# Biaxial strain in the (100) plane as a control on the strain normal to the plane of Zr3HfO8 (Pmm2)

The aim here is to find the biaxial strain in the (100) plane at which Zr3HfO8 (Pmm2) attains a strain normal to the plane of -0.873 %, to within 0.200 %. The strain normal to the plane is computed with PBEsol in VASP 6.6.1. Calculations are available only at the following settings: -2, -1, +1 and +2 %.

We begin at -2 %, where the calculation yields 1.620 %. The current value is too high, and the physics offers a clear guide here: a crystal that is stretched in a plane usually gets thinner across it. Following this, the search turns to -1 %, where the value is 0.798 %. Fitting a straight line to the last two results gives an estimate of about +1.0 %. The nearest available choice is +1 %, where the calculation returns -0.769 %. With the result now inside the tolerance, the search ends. It required three runs in all.